Suppose we need the ionisation energy of Ga4SbAsP2 (R3m) to be 4.98 eV, to within 0.02 eV. At which thickness of a film with (11-20) faces does that happen? Calculations with PBE in the unnamed code can tell us. In this tutorial, the only settings we can run are 4.1, 6.1, 8.1 and 10.2 Å.

Our first try is at 4.1 Å, and it gives 5.29 eV. Because we started at an extreme setting and the result was too high, there is only one direction left to go. Next comes 8.1 Å, which gives 4.97 eV. That is within the tolerance of the target, so the search is finished.